The question is which of the 11 crystals that contain magnesium reaches a density of states near the Fermi level of 0.50 states/eV per atom within 0.02 states/eV per atom. Each candidate gets its own calculation with r2SCAN+D3(BJ) in GPAW 26.7.0.

The candidates and their volumes per atom from earlier calculations are listed in the table.

| candidate | structure | volume per atom (Å³) |
|---|---|---|
| SrMg | CsCl type | 36.198 |
| LiMg2Hg | Heusler | 18.660 |
| MgAu | CsCl type | 17.179 |
| MgCu | CsCl type | 14.809 |
| Ca3MgO | Pm-3m | 24.097 |
| MgSiAs2 | P3m1 | 23.659 |
| Sr3MgO | Pm-3m | 29.514 |
| LiMg2Ag | Heusler | 17.820 |
| LiMg | CsCl type | 19.648 |
| MgSiSb2 | P3m1 | 30.206 |
| MgAg | CsCl type | 17.560 |

Among crystals that contain magnesium, those with a larger volume per atom mostly have a higher density of states near the Fermi level. Earlier results show this. The search uses it.

1. SrMg goes first and gives 0.87 states/eV per atom.
2. That is too high. The next candidate has a smaller volume per atom. It is Ca3MgO, at 24.097 Å³, and it gives 0.51 states/eV per atom.

This crystal matches the target. The search ends after two runs.